### Screening of crystals that contain aluminium for a chosen value of the minimum direct gap

Among 11 crystals that contain aluminium, I look for a minimum direct gap of 4.42 eV within 0.20 eV. Each candidate is calculated in turn with N12 in VASP.

I start from the mean nearest-neighbour distance values of the candidates, known from earlier calculations and collected in the following table.

| candidate | structure | mean nearest-neighbour distance (Å) |
|---|---|---|
| AlN | NiAs type | 2.02 |
| AlN | rock salt | 2.00 |
| AlCd2AuSe4 | I-42m | 2.48 |
| Al3As2P | Imm2 | 2.37 |
| AlN | R3m | 1.87 |
| AlGaInN3 | P3m1 | 1.94 |
| Al3BiAs2 | Imm2 | 2.48 |
| AlN | wurtzite | 1.87 |
| AlInAu2O4 | R-3m | 2.04 |
| AlGaAu2O4 | R-3m | 1.99 |
| Al3SbAs2 | Imm2 | 2.47 |

In earlier results for crystals that contain aluminium, candidates with a larger mean nearest-neighbour distance mostly showed a smaller minimum direct gap. I choose the next candidate accordingly.

1. AlCd2AuSe4 is calculated first and gives 0.31 eV.
2. The result falls short of the target. I therefore choose AlGaAu2O4, whose mean nearest-neighbour distance is smaller at 1.99 Å, and obtain 2.14 eV.
3. The value lies below the target, so I select AlN (R3m), with a smaller mean nearest-neighbour distance of 1.87 Å. I find 4.42 eV.

AlN (R3m) meets the target with 4.42 eV, reached after three runs.